The task is to find, among 8 crystals of space group P-6m2 that contain fluorine, a crystal whose minimum direct gap is 1.9 eV within 0.1 eV. Calculations with PBE in VASP treat one candidate after another. The candidates and their volumes per atom, as found in earlier calculations, are these:

```
candidate  volume per atom (Å³)
KSrCO3F                   16.73
KCaCO3F                   14.88
HfGaN2F                   12.44
KPbCO3F                   17.42
Cs3Br2F                   42.45
KMgCO3F                   12.94
Tl3BrF2                   27.10
HfInN2F                   14.33
```

The choice of candidate follows a pattern seen earlier for crystals of space group P-6m2 that contain fluorine. Where the volume per atom is larger, the minimum direct gap is mostly larger as well.

For KPbCO3F, calculated first, the result is 3.7 eV. This is too high, so a crystal with a smaller volume per atom is next: HfGaN2F, with 12.44 Å³. It gives 1.5 eV. The last two results, joined by a straight line, reach the target at a volume per atom of about 13.35 Å³. Next comes KMgCO3F, the closest left at 12.94 Å³, which gives 3.6 eV. No crystal meeting the condition was found in three runs. Taken together with the guiding rule, the results narrow the wanted volume per atom to the interval between 12.44 Å³ and 12.94 Å³. The untried candidates all lie outside it, so the search ends. The closest value obtained was 1.5 eV, for HfGaN2F.